### A target Fermi velocity among crystals of space group Cmmm

The task is to find, among 12 crystals of space group Cmmm, a crystal whose Fermi velocity is 4.049 ×10⁵ m/s to within 0.300 ×10⁵ m/s. I run AM05 calculations in VASP for one candidate after another. I start from the volume per atom of each candidate, known from earlier calculations:

```
candidate  volume per atom (Å³)
Al3Cu                    14.692
TaMo3                    15.783
NiCu                     10.813
TiMo3                    15.306
TaCo2Mo                  12.993
NbCo2Mo                  12.933
TiCo2Mo                  12.443
NbMo3                    15.745
AlCo2Mo                  12.090
Ag3Au                    16.677
Co2WMo                   12.545
TiSi                     14.003
```

Within crystals of space group Cmmm, the earlier data show that a larger volume per atom usually means a higher Fermi velocity. This guides which crystal I look at next.

My first calculation is for AlCo2Mo, and it gives 2.742 ×10⁵ m/s. To bring the value up, I go to a crystal with a larger volume per atom: NbCo2Mo (12.933 Å³). It gives 4.032 ×10⁵ m/s. The result for NbCo2Mo, 4.032 ×10⁵ m/s, lies within the tolerance, so I stop here.